The question is which pressure brings the volume per atom of CaSiO3 (cubic perovskite) to 8.94 Å³, within 0.02 Å³. It is answered with r2SCAN in VASP. Values are available at 0, 3, 6 and 9 GPa. Other settings have no entries.

At 0 GPa, the first run gives 9.14 Å³.

So far the result is too high. We know that pressure lowers the volume per atom. This points to 3 GPa, which gives 9.03 Å³.

A straight line through the last two runs reaches the target at about 5.5 GPa. The nearest available setting is 6 GPa. It gives 8.93 Å³.

This is within the tolerance. The search ends here.

Below is the full list of runs, in the order they were made.

\begin{tabular}{lr}
\hline
pressure (GPa) & volume per atom (Å³) \\
\hline
0 & 9.14 \\
3 & 9.03 \\
6 & 8.93 \\
\hline
\end{tabular}